Problem: find the biaxial strain in the (0001) plane for which the mean nearest-neighbour distance of ZrMoN2 (P-6m2) is 2.2202 Å, within 0.0010 Å. Method: calculations with PBEsol, carried out in Quantum ESPRESSO 7.5. We are restricted to runs at 0, +1, +2 and +3 %.

The search begins with a run at 0 %, which gives 2.1901 Å.

The value so far is too low. Since stretching a crystal usually moves its atoms apart, the next setting to try is +1 %, which gives 2.1997 Å.

A linear estimate based on the last two runs gives about +3.1 %. Running at the nearest setting, +3 %, yields 2.2200 Å.

This meets the target of 2.2202 Å within the tolerance, and the search ends.